## Selecting from crystals of space group Cm that contain carbon by shear modulus

The aim is to find, among 13 crystals of space group Cm that contain carbon, a crystal whose shear modulus is 128.6 GPa within 4.0 GPa. Each candidate is calculated in turn with SevenNet-0 in SevenNet.

Earlier calculations supply the formation energy for all candidates, which are listed here.

| candidate | formation energy (eV/atom) |
|---|---|
| Ti3Ta4C7 | −0.81 |
| NbSiC2 | −0.10 |
| Sc3NiBC3 | −0.54 |
| HfTa5Si3C3 | −0.55 |
| Hf2Ti3C2N3 | −1.48 |
| Nb3W3C2N4 | −0.41 |
| Ta5CrSi3C3 | −0.41 |
| TaSi5Ge3C3 | 0.11 |
| Sc3FeBC3 | −0.56 |
| ZrHf4W3C8 | −0.62 |
| Ta2Nb4C3 | −0.57 |
| Si5Ge3PbC3 | 0.23 |
| Si5C7 | 0.46 |

The choice rests on earlier results for crystals of space group Cm that contain carbon, in which a higher formation energy mostly comes with a lower shear modulus. The first candidate is Sc3NiBC3, and its shear modulus comes out as 56.0 GPa. That lies below the target. Choosing a lower formation energy leads to Ti3Ta4C7, at −0.81 eV/atom, which gives 130.0 GPa. This crystal is the one that was looked for, so the search ends here.